Using PBEsol in VASP 6.6.1, we search for the biaxial strain in the (100) plane at which the density of Sr4LiMg (I422) lies within 0.01 g/cm³ of 2.45 g/cm³. Runs are available only at -1.5, 0, +1.5 and +3 %, and no intermediate settings may be used.

A first calculation at 0 % yields 2.48 g/cm³. So far the value is too high. Since stretching a crystal usually lowers its density, the next setting should lie on the side that corrects this, and we therefore try +3 %, which gives 2.42 g/cm³. From a linear estimate through the last two runs, the target should lie near +1.5 %. The closest setting on offer is +1.5 %, which gives 2.45 g/cm³. This is within the tolerance of the target, so the search ends here.